Calculations with MACE-MPA-0, performed in MACE 0.3.16 for one candidate at a time, are used to find which of 14 crystals that contain aluminium has a Debye temperature of 730.6 K to within 20.0 K. For each candidate, the mean nearest-neighbour distance is available from earlier calculations. The values are as follows.

| candidate | structure | mean nearest-neighbour distance (Å) |
|---|---|---|
| Al2RhRu | P4/mmm | 2.5879 |
| Sc2AlInN4 | P2/m | 2.1909 |
| ZnAl5O8 | F-43m | 1.8933 |
| MgAl4CuO8 | F-43m | 1.9380 |
| VMn3Al2B4 | Cm | 2.0130 |
| Zn4AlGaO7 | P6_3/mmc | 1.9655 |
| Al2AsP | R3m | 2.4030 |
| MgAl4HgO8 | F-43m | 1.9668 |
| Al3In2SbAs4 | Cm | 2.5304 |
| AlIn3SbAs2P | Pm | 2.5612 |
| Sc8AlInN10 | P-1 | 2.2019 |
| Al4As3P | Pmm2 | 2.4308 |
| AlIn2P3 | P3m1 | 2.4780 |
| Sc8AlInN10 | P4/m | 2.1946 |

The choice of candidates is guided by earlier results for crystals that contain aluminium, in which a larger mean nearest-neighbour distance mostly accompanies a lower Debye temperature.

The first calculation, for Al4As3P, gives 395.1 K. Since the result is too low, the search moves to a smaller mean nearest-neighbour distance. The candidate VMn3Al2B4, whose mean nearest-neighbour distance is 2.0130 Å, gives 791.2 K. Since the result is too high, the search moves to a larger mean nearest-neighbour distance. The candidate Sc2AlInN4, whose mean nearest-neighbour distance is 2.1909 Å, gives 711.7 K. Accordingly, this is the crystal sought, and the search is concluded.